This search covers 10 crystals that contain oxygen. The goal is a density of 5.90 g/cm³, within 0.20 g/cm³. Each candidate is calculated in turn with PBE in VASP. Below is the mean atomic mass of each candidate, known before the search.

\begin{tabular}{lrr}
\hline
candidate & structure & mean atomic mass (u) \\
\hline
LaLu2AlO6 & Amm2 & 61.2 \\
MgTi2MnO6 & R3 & 27.1 \\
TiSiO4 & P321 & 23.3 \\
KGdCr2O6 & P4/mmm & 39.6 \\
Sr2SnPbO6 & P4/mmm & 59.7 \\
In2Ag5AuO4 & Pm & 85.8 \\
ZrHf2SiO8 & Pmm2 & 50.4 \\
Ta3WO8 & P2/m & 71.2 \\
MgHfO3 & R3m & 50.2 \\
Li2NiP2O7 & Imma & 20.5 \\
\hline
\end{tabular}

Among crystals that contain oxygen, a higher mean atomic mass usually goes with a higher density. The search uses this to pick the next candidate.

1. First, Ta3WO8 is calculated. It gives 9.98 g/cm³.
2. This is too high. So a crystal with a lower mean atomic mass is next: KGdCr2O6, with 39.6 u. It gives 5.91 g/cm³.

This crystal is the one that was searched for.